We had 10 films that contain nitrogen and wanted one with a surface energy of 2.5 J/m², give or take 0.1 J/m². Each candidate took its own AM05 calculation in SIESTA, one after the other.

From earlier calculations we already had the mean nearest-neighbour distance of each candidate, listed below.

| candidate | crystal structure | film | mean nearest-neighbour distance (Å) |
|---|---|---|---|
| AlN(11-20) | wurtzite | 6.3 Å | 1.8325 |
| ZrNF(110) | half-Heusler | 9.1 Å | 2.1480 |
| SrZnNF(100) | P4/nmm | 3.7 Å | 2.2044 |
| InN(110) | zinc blende | 5.4 Å | 2.1115 |
| Cd2NF(11-20) | R-3m | 3.5 Å | 2.2167 |
| YSc2N3(110) | I4/mmm | 9.3 Å | 2.2089 |
| Na3N(11-20) | P6/mmm | 8.9 Å | 2.3802 |
| Hf3C2N(001) | I4/mmm | 13.7 Å | 2.2200 |
| Ba2N(10-11) | R-3m | 6.7 Å | 2.5505 |
| TiHgN2(11-20) | P3m1 | 3.4 Å | 1.9090 |

Among films that contain nitrogen, earlier results showed a larger mean nearest-neighbour distance mostly going with a lower surface energy, and that guided which candidate we picked.

The first candidate was TiHgN2(11-20), and its surface energy came out as 1.2 J/m².

To bring the value up, the next pick had a smaller mean nearest-neighbour distance. It was AlN(11-20), whose mean nearest-neighbour distance was 1.8325 Å, and the result was 2.5 J/m².

So this was the crystal we had been looking for.